Task: among 10 sheets that contain silicon, locate one whose band gap lies within 0.1 eV of 1.8 eV. Each candidate gets its own r2SCAN+D3(BJ) calculation in VASP 6.6.1.

The mean nearest-neighbour distances of the candidates come from earlier calculations and are listed below.

```json
[
  {"candidate": "SiP", "form": "2 layers", "mean nearest-neighbour distance (Å)": 2.257},
  {"candidate": "SiS2", "form": "2 layers", "mean nearest-neighbour distance (Å)": 2.145},
  {"candidate": "ZrSiTe", "form": "single layer", "mean nearest-neighbour distance (Å)": 2.777},
  {"candidate": "SiP2", "form": "single layer", "mean nearest-neighbour distance (Å)": 2.240},
  {"candidate": "CrSiTe3", "form": "single layer", "mean nearest-neighbour distance (Å)": 2.521},
  {"candidate": "ScSiTe3", "form": "single layer", "mean nearest-neighbour distance (Å)": 2.557},
  {"candidate": "Zn3SiSe", "form": "2 layers", "mean nearest-neighbour distance (Å)": 2.435},
  {"candidate": "Si3GeC2O4", "form": "2 layers", "mean nearest-neighbour distance (Å)": 1.717},
  {"candidate": "SiSeS", "form": "2 layers", "mean nearest-neighbour distance (Å)": 2.367},
  {"candidate": "InSiTe3", "form": "3 layers", "mean nearest-neighbour distance (Å)": 2.568}
]
```

Among sheets that contain silicon, a larger mean nearest-neighbour distance mostly goes with a smaller band gap, according to earlier results. The search uses this to pick candidates.

1. The calculation for CrSiTe3, our first pick, gives 0.7 eV.
2. Since the value is too low, we try SiS2, which has a smaller mean nearest-neighbour distance (2.145 Å). Result: 2.0 eV.
3. The linear estimate from the last two results points to a mean nearest-neighbour distance near 2.203 Å. The closest remaining candidate is SiP2, at 2.240 Å. Result: 1.7 eV.

That settles it. This crystal is the one sought, found after three runs.